## Biaxial strain in the (001) plane and the density of HfTiN2 (Pmmn)

At which biaxial strain in the (001) plane does the density of HfTiN2 (Pmmn) reach 10.22 g/cm³, within 0.02 g/cm³? PET-OMAD-S calculations in UPET are used to find out. Runs are available only at -1.5, -0.75, 0, +0.75 and +1.5 %.

Run 1 at 0 %: 10.14 g/cm³. The current value is too low, and stretching a crystal usually lowers its density. This points to -0.75 % as the next setting. It gives 10.23 g/cm³.

The search is complete after two runs, since this value is within the tolerance. The exact target of 10.22 g/cm³ would lie near -0.667 %, judging by interpolation between runs.